The aim is to find, among 12 crystals of space group R3m, a crystal whose effective electron mass is 1.40 mₑ to within 0.05 mₑ. Candidates are calculated one after another using HSE06 in VASP. Earlier calculations provide the band gap for every candidate, as given in the following table.

| candidate | band gap (eV) |
|---|---|
| KNbO3 | 3.9 |
| ZnAlPSe | 2.9 |
| CsNO3 | 5.3 |
| InBN2 | 2.1 |
| Sn4Se7S | 1.1 |
| ZnInAsSe | 1.0 |
| GaCdSbSe | 0.9 |
| ScBN2 | 3.7 |
| ZnAlSeN | 0.3 |
| GeTe | 0.7 |
| AlCdSbSe | 1.2 |
| ZnAlSbSe | 1.0 |

Earlier results for crystals of space group R3m show that those with a larger band gap mostly also have a larger effective electron mass. This relation guides the choice of the next candidate. Sn4Se7S is calculated first. Its effective electron mass is 0.34 mₑ. Since the value falls short of the target, the next candidate has a larger band gap. This is ScBN2 (3.7 eV), which yields 1.42 mₑ. With this result inside the tolerance, the crystal is identified and the search stops.